The task: find the biaxial strain in the (100) plane at which Y2ScInN4 (C2/m) has a minimum direct gap of 1.486 eV, within 0.004 eV. We calculate with PW91 in FLEUR. Before these calculations, we relax the crystal structures with PBE. The answer has to come from a fixed set of settings, because runs are possible only at -1, 0, +1 and +2 %.

Our first setting is 0 %. It gives 1.457 eV. The value lies below the target. A single run gives no direction, so we add a second run at +2 %, which gives 1.510 eV. A straight line through the last two runs reaches the target at about +1.1 %. The nearest available setting is +1 %, which gives 1.488 eV. With this value inside the tolerance, the search is complete after three runs.